The search covers 14 crystals that contain oxygen, with the aim of finding a maximum zone-centre phonon frequency without LO shift of 640.2 cm⁻¹ (tolerance 10.0 cm⁻¹). Candidates were calculated one after another with SevenNet-l3i5 in SevenNet 0.13.0. For each candidate, the mean nearest-neighbour distance is available from earlier calculations and is given in the following table.

| candidate | mean nearest-neighbour distance (Å) |
|---|---|
| Si3GeO8 (Pmmm) | 1.80 |
| ZrHf3O8 (P1) | 2.09 |
| SrCeNiO4 (I4mm) | 2.07 |
| CaGeH2O4 (I-42d) | 1.44 |
| BaTiO3 (cubic perovskite) | 2.18 |
| SiGeSn2O8 (C2/m) | 1.89 |
| Sr2NbAsO6 (P4/mmm) | 2.17 |
| ScAlCu2O4 (C2/m) | 1.90 |
| LaGaAu2O4 (C2/m) | 2.06 |
| Mg3ScGaO6 (R3m) | 1.99 |
| Sc2ZnO4 (spinel) | 2.07 |
| MgZnGe2O4 (P3m1) | 2.02 |
| NbBO4 (I4_1/amd) | 1.58 |
| LaAlO3 (P3m1) | 2.04 |

Among crystals that contain oxygen, a larger mean nearest-neighbour distance has mostly gone with a lower maximum zone-centre phonon frequency without LO shift in earlier results, and the selection was made accordingly. The search starts with ScAlCu2O4, which gives 695.8 cm⁻¹. This is above the target, so a crystal with a larger mean nearest-neighbour distance was chosen next: Mg3ScGaO6, whose mean nearest-neighbour distance is 1.99 Å. It gives 648.2 cm⁻¹. With this result within the tolerance, the search is complete. It required two runs.